Among 12 crystals of space group C2, the task is to find a crystal whose band gap is 4.2 eV to within 0.2 eV. The band gap is calculated with PBE, in CP2K, candidate by candidate. All structures were relaxed with PBEsol before these calculations. The table gives the known mean atomic mass for every candidate.

```
candidate,mean atomic mass (u)
LuScGe2O7,43
Ga2NiSe2S2,60
Al3As2PO12,25
LiAgP2Se6,65
HfTi,113
ScInSi2O7,30
LiAgP2Te6,94
LiAgP2S6,37
Y4TaNb2SbO16,46
W3Si5Ge,85
ZnIn4CdSe8,91
Si2GeSnO8,31
```

Among crystals of space group C2, a higher mean atomic mass has mostly gone with a smaller band gap in earlier results. The choice follows this.

The search starts with LiAgP2Se6, which gives 0.6 eV. The result falls short, so a lower mean atomic mass is tried: Al3As2PO12, at 25 u, gives 4.1 eV. Target met: Al3As2PO12 gives 4.1 eV, after two runs in all.